# Selecting one of the crystals that contain magnesium by its effective electron mass

Which of 11 crystals that contain magnesium reaches an effective electron mass of 0.19 mₑ, within 0.01 mₑ? To answer this, I computed the effective electron mass of one candidate at a time with PBE in CP2K. The structures used here had been relaxed with PBEsol in advance.

Earlier calculations provide the band gap for each of the candidates. These values are collected in the table below.

```
candidate,structure,band gap (eV)
Mg2ZnO3,I4/mmm,2.360
SrMgZrHfO6,Pmm2,2.947
Mg2Cd2SiGeO8,Imm2,1.750
MgO,R-3m,4.047
MgZn5O6,R3,1.141
Mg6TeSeS4,P3,2.693
Mg2Sc2AlGaO8,Pm,3.711
MgAlInO4,R3m,2.642
Mg3ZnO4,P3m1,2.122
Na2MgGeO4,C2/m,2.814
Mg5SeS4,R3m,2.611
```

Among crystals that contain magnesium, a larger band gap has in earlier calculations mostly gone together with a larger effective electron mass, and I relied on this to choose the next candidate.

1. My first calculation was for Mg2ZnO3, giving 0.29 mₑ.
2. That is too high. Moving to a smaller band gap, I calculated Mg2Cd2SiGeO8, whose band gap is 1.750 eV, and found 0.28 mₑ.
3. The value exceeds the target. I therefore chose a candidate with a smaller band gap, namely MgZn5O6 (1.141 eV), and obtained 0.19 mₑ.

This agrees with 0.19 mₑ within the tolerance, so no further candidates needed to be examined.